## On the strain along [001] under uniaxial stress required for a given transverse strain of InSb (Pmna)

For InSb (Pmna), the strain along [001] under uniaxial stress is sought at which the transverse strain comes to -0.417 %, within 0.090 %. Each run is a calculation with PBEsol in the unnamed plane-wave code. The set of settings at which calculations were possible is limited to -3, -1.5, +1.5 and +3 %.

The first calculation, at +3 %, gives -0.910 %. The search has so far produced a value that is too low. As a crystal that is stretched in one direction usually shrinks across it, the next run is made at +1.5 %, which returns -0.394 %. Since this agrees with the target of -0.417 % to within the tolerance, the search concludes after two runs. The runs, when interpolated, suggest that the value would equal -0.417 % exactly at about +1.57 %.